Which of the films that contain antimony has the wanted electron affinity

Here's a search through 10 films that contain antimony for an electron affinity of 4.5 eV (tolerance 0.1 eV). Each electron affinity is an r2SCAN calculation in the unnamed plane-wave code, done one candidate at a time. Structural relaxation was done separately, with PBEsol, before any of these values were calculated. Here is the band gap for each candidate, taken from earlier calculations:

```json
[
  {"candidate": "Al3SbAsP(010)", "crystal structure": "Cm", "film": "8.2 Å", "band gap (eV)": 1.33},
  {"candidate": "Ga4SbAsP2(11-20)", "crystal structure": "R3m", "film": "6.0 Å", "band gap (eV)": 0.41},
  {"candidate": "GaInSbAs(11-20)", "crystal structure": "P3m1", "film": "10.7 Å", "band gap (eV)": 1.14},
  {"candidate": "In2SbAs(11-20)", "crystal structure": "R3m", "film": "11.2 Å", "band gap (eV)": 0.88},
  {"candidate": "PaSb2(100)", "crystal structure": "–", "film": "9 Å, Sb at the surface", "band gap (eV)": 0.18},
  {"candidate": "Ga2SbAs(11-20)", "crystal structure": "R3m", "film": "6.3 Å", "band gap (eV)": 0.27},
  {"candidate": "Al4SbP3(11-20)", "crystal structure": "R3m", "film": "4.0 Å", "band gap (eV)": 2.25},
  {"candidate": "SrCaCd4Sb4(010)", "crystal structure": "C2/m", "film": "7.0 Å", "band gap (eV)": 0.73},
  {"candidate": "SrZn2Sb2(11-20)", "crystal structure": "P-3m1", "film": "4.5 Å", "band gap (eV)": 1.48},
  {"candidate": "CdSnSb2(11-20)", "crystal structure": "R3m", "film": "9.3 Å", "band gap (eV)": 0.20}
]
```

The earlier results for films that contain antimony point to a trend: a larger band gap mostly goes along with a smaller electron affinity. That's what guides the choice here.

Starting with SrZn2Sb2(11-20), the calculated electron affinity is 2.9 eV. Too low. Moving to a smaller band gap, the next candidate is CdSnSb2(11-20) (0.20 eV), which gives 4.5 eV. This one meets the target of 4.5 eV, so the search ends here after two runs.